Goal of this workflow: among 8 crystals of space group Cmmm that contain iridium, find one whose density is within 0.10 g/cm³ of 10.71 g/cm³. The candidates are calculated one at a time in GPAW 26.7.0 at the PBE level.

To guide the choice, here is the known mean atomic mass of each candidate.

| candidate | mean atomic mass (u) |
|---|---|
| TiIrO4 | 51 |
| AlCu2Ir | 87 |
| Al3Rh2Ir | 80 |
| RhIrO4 | 60 |
| Ir3O8 | 64 |
| IrRu3O8 | 52 |
| CuIr | 128 |
| Ir2RuWO8 | 66 |

For crystals of space group Cmmm that contain iridium, earlier calculations suggest that mean atomic mass and density tend to rise together. The choice of the next candidate follows this trend. First up is RhIrO4. The calculation gives a density of 9.18 g/cm³. Since we fell short, the next choice is Ir2RuWO8, with a higher mean atomic mass of 66 u. Its result is 9.99 g/cm³. Too low, so we pick a candidate with a higher mean atomic mass. Al3Rh2Ir has 80 u and gives 9.70 g/cm³. This did not go as the rule of thumb suggested: Al3Rh2Ir took us further from the target, so there is more to it than the mean atomic mass. We need to go up, so we try AlCu2Ir, whose mean atomic mass of 87 u is higher. The calculation gives 10.76 g/cm³. This crystal meets the target within the tolerance. The search took four runs in total.